Finding the biaxial strain in the (0001) plane that gives SnGeSiC (P3m1) a chosen volume per atom

At which biaxial strain in the (0001) plane does the volume per atom of SnGeSiC (P3m1) reach 17.72 Å³, within 0.04 Å³? This section answers the question with PBEsol calculations in VASP. The set of allowed settings is limited to -3, -2, -1 and 0 %.

We start at 0 %. This gives 18.34 Å³. At this point the value is too high. It is known that stretching a crystal usually gives it more volume, so the search moves to -1 %. The result there is 18.03 Å³. The last two runs define a straight line, which crosses the target at about -2.0 %. At -2 %, the nearest available setting, the result is 17.73 Å³. This meets the tolerance, and the search finishes.

For reference, the following table collects every run from this section in the order they were made.

| strain (%) | volume per atom (Å³) |
|---|---|
| 0 | 18.34 |
| -1 | 18.03 |
| -2 | 17.73 |